### Selecting among crystals of four elements by elastic constant C44

This section identifies which of 8 crystals of four elements reaches an elastic constant C44 of 10 GPa to within 2 GPa. Each candidate is calculated in turn with MACE-MPA-0 in MACE 0.3.16. The mean nearest-neighbour distance of each candidate is known from earlier calculations and is listed below.

<table>
<tr><th>candidate</th><th>mean nearest-neighbour distance (Å)</th></tr>
<tr><td>AlNiWMo (F-43m)</td><td>2.6340</td></tr>
<tr><td>BaCaNb2O6 (P4mm)</td><td>2.1686</td></tr>
<tr><td>MgZrAl2O6 (P4/mmm)</td><td>1.9686</td></tr>
<tr><td>LaAl2GaO6 (R3)</td><td>1.9748</td></tr>
<tr><td>Cs2Rb2Br2O (I4/mmm)</td><td>2.9843</td></tr>
<tr><td>Zn3HgTe2S2 (P3m1)</td><td>2.5048</td></tr>
<tr><td>CaLiNiP2 (I-4m2)</td><td>2.4735</td></tr>
<tr><td>LiAgBrCl (P4/mmm)</td><td>2.8050</td></tr>
</table>

Earlier results for crystals of four elements link a larger mean nearest-neighbour distance to a lower elastic constant C44 in most cases, and the candidates are chosen accordingly.

1. For MgZrAl2O6, the first candidate, the elastic constant C44 comes out as 113 GPa.
2. Since the result exceeds the target, the next candidate has a larger mean nearest-neighbour distance. This is Cs2Rb2Br2O (2.9843 Å), which gives 3 GPa.
3. From the last two results, a linear estimate suggests a mean nearest-neighbour distance of about 2.9197 Å. Among the remaining crystals, LiAgBrCl (2.8050 Å) is closest, and its value is 11 GPa.

This crystal meets the target, and no further candidates are examined.